The task is to find the biaxial strain in the (001) plane that brings the minimum direct gap of Cs2GeCl6 (Fm-3m) to 2.070 eV, within 0.007 eV. Each run is a calculation with PBEsol in Quantum ESPRESSO 7.5. Runs are possible only at the settings -2.25, -1.5, -0.75 and 0 %.

The first run is at −2.25 %. It gives 2.026 eV. A first result below the target at the outermost setting leaves only one direction open. The search therefore turns to −0.75 % and finds 2.118 eV. From the last two points, a straight line predicts the target at roughly −1.53 %. We choose −1.5 %, which is closest. The result is 2.073 eV. The tolerance is met. The search took three runs.

The table that follows repeats each run described above. The runs are given in the order in which they were made.

| strain (%) | minimum direct gap (eV) |
|---|---|
| −2.25 | 2.026 |
| −0.75 | 2.118 |
| −1.5 | 2.073 |